What biaxial strain in the (0001) plane gives YAl2InN4 (P3m1) the wanted maximum zone-centre phonon frequency without LO shift

Question: at which biaxial strain in the (0001) plane does the maximum zone-centre phonon frequency without LO shift of YAl2InN4 (P3m1) reach 798.50 cm⁻¹, within 2.00 cm⁻¹? I answer it with PBEsol calculations in VASP 6.6.1. The settings available to me are -3, -1.5, 0, +1.5 and +3 %, and no others.

First run at +1.5 %: 759.01 cm⁻¹. That is too low, and one run does not tell me which way to move, so I try +3 % next. It gives 747.81 cm⁻¹. A straight line through the last two runs reaches the target at about -3.8 %. The nearest available setting is -3 %, which gives 797.45 cm⁻¹. This is close enough to 798.50 cm⁻¹, and the search ends.

For reference, here are all the runs, in the order I ran them.

```
strain (%)  max. phonon at Γ, no LO shift (cm⁻¹)
1.5                                       759.01
3                                         747.81
-3                                        797.45
```